### WMo2Se2S4 (Cm): finding the strain along [010] under uniaxial stress that gives a chosen volume per atom

The question is which strain along [010] under uniaxial stress gives WMo2Se2S4 (Cm) a volume per atom of 18.15 Å³, to within 0.01 Å³. I answered it with PET-OMat-S+D3(BJ) calculations in UPET. Runs are only available at -1.5, -0.75, 0, +0.75 and +1.5 %.

The first run, at 0 %, gives 18.27 Å³. The value is too high, and since stretching a crystal usually gives it more volume, the next run uses -0.75 %. It gives 18.19 Å³. Not far enough yet. Going further, to -1.5 %, gives 18.12 Å³. -1.5 % and -0.75 % sit next to each other and their results straddle 18.15 Å³, but both fall outside the tolerance. The nearer one is -1.5 %, at 18.12 Å³. A linear estimate between them gives roughly -1.18 %.

Full list of runs, in the order in which they were done:

```
strain (%)  volume per atom (Å³)
0                          18.27
-0.75                      18.19
-1.5                       18.12
```